## Matching a target ionisation energy within films that contain nitrogen

Which of these 8 films that contain nitrogen has an ionisation energy of 6.157 eV, within 0.030 eV? I answered this with HSE06@PBE calculations in GPAW, one candidate after another. I used structures relaxed with PBEsol as input for these calculations. Earlier calculations give the following band gap for the candidates:

| candidate | crystal structure | film | band gap (eV) |
|---|---|---|---|
| Al3P2N(110) | – | 12 Å, N at the surface | 1.318 |
| Ga3NO3(0001) | P6_3/m | 4.7 Å | 2.134 |
| RbC2N3(010) | Pbcm | 9.8 Å | 5.571 |
| Si3N4(0001) | P6_3/m | 4.4 Å | 2.662 |
| GaInN2(100) | Pmn2_1 | 5.0 Å | 1.636 |
| ZnSiN2(11-20) | P3m1 | 9.1 Å | 2.542 |
| Si2CN4(010) | P2_1/m | 6.9 Å | 2.173 |
| AlN(11-20) | wurtzite | 9.4 Å | 4.301 |

For films that contain nitrogen, earlier results suggest that the ionisation energy is mostly higher when the band gap is larger. I pick the next candidate with this in mind.

For Si2CN4(010), the first candidate, I get 6.063 eV.

The result is too low. Next is ZnSiN2(11-20), whose band gap is larger at 2.542 eV, and it gives 6.148 eV.

So this is the one, found after two runs.